Among 10 crystals of three elements, we want the one that reaches a density of 4.713 g/cm³, within 0.200 g/cm³. We compute the density with PBEsol+D3(BJ) in GPAW, one crystal after another.

The table gives the mean atomic mass of each candidate, which we know from the start:

| candidate | mean atomic mass (u) |
|---|---|
| AlAuO2 (P6_3/mmc) | 64.0 |
| MgZnO2 (P-6m2) | 30.4 |
| CaMg2Sb2 (P-3m1) | 66.4 |
| GaInAs2 (P-4m2) | 83.6 |
| GaCuO2 (P6_3/mmc) | 41.3 |
| LiHF2 (R-3m) | 11.5 |
| Ga2InAs3 (P3m1) | 79.8 |
| MgZnO2 (R3m) | 30.4 |
| Li6NCl3 (P-3m1) | 16.2 |
| InBP2 (P-4m2) | 46.9 |

Earlier results for crystals of three elements show that those with a higher mean atomic mass mostly have a higher density. We use that to pick which candidate to try. The first candidate is LiHF2, which gives 2.265 g/cm³. That lands too low. We choose GaCuO2, which has a higher mean atomic mass of 41.3 u, and get 6.263 g/cm³. Too high. We move to a lower mean atomic mass and take Li6NCl3, whose mean atomic mass is 16.2 u. It gives 2.002 g/cm³. Since we're below the target, we try MgZnO2 (P-6m2), with its higher mean atomic mass of 30.4 u. It gives 4.604 g/cm³. This crystal meets 4.713 g/cm³, and we need to look no further.